## Adjusting strain along [1-100] under uniaxial stress to reach a set volume per atom in MoS2 (R3m)

At which strain along [1-100] under uniaxial stress would the volume per atom of MoS2 (R3m) come to 18.038 Å³, within 0.020 Å³? This was determined by r2SCAN+D3(BJ) calculations in the unnamed code. Only the settings -2, -1, 0, +1 and +2 % were available for the runs.

At 0 %, the first run gave 17.844 Å³. The current value was too low, and stretching a crystal usually gives it more volume. Accordingly, +2 % was chosen as the next setting. Its run gave 18.037 Å³. The tolerance was met at this point, and the search ended.